Tuning the maximum zone-centre phonon frequency without LO shift of Si3N4 (I-43d) through the pressure

At what pressure does the maximum zone-centre phonon frequency without LO shift of Si3N4 (I-43d) come to 972.51 cm⁻¹, within a tolerance of 3.00 cm⁻¹? This is settled by calculations at the PBEsol level in VASP. Calculations are, however, available only at 0, 3, 6 and 12 GPa, so the answer must be drawn from these settings alone.

At 6 GPa, the calculation yields 947.01 cm⁻¹.

The value falls short of the target. Since one run alone does not reveal the direction of change, a further calculation is performed at 12 GPa, yielding 970.99 cm⁻¹. As this is within the tolerance of the target, the search is complete, having required two runs in all.